The biaxial strain in the (001) plane at which ZrFe2Si2 (I4/mmm) attains a specified volume per atom

At which biaxial strain in the (001) plane does the volume per atom of ZrFe2Si2 (I4/mmm) reach 13.810 Å³, within 0.030 Å³? This is determined here through PBEsol calculations in GPAW. The runs were restricted to -2.4, -1.2, 0, +1.2 and +2.4 %, and no other settings can be evaluated.

The run at 0 % returns 13.505 Å³. At this stage the result is too low. It is known that stretching a crystal usually gives it more volume. The search therefore moves to +1.2 %, where the value is 13.657 Å³. On a linear estimate from the last two runs, about +2.4 % is required. The run at +2.4 %, closest to this, gives 13.816 Å³. The target is thereby reached within the tolerance, which ends the search after a total of three runs.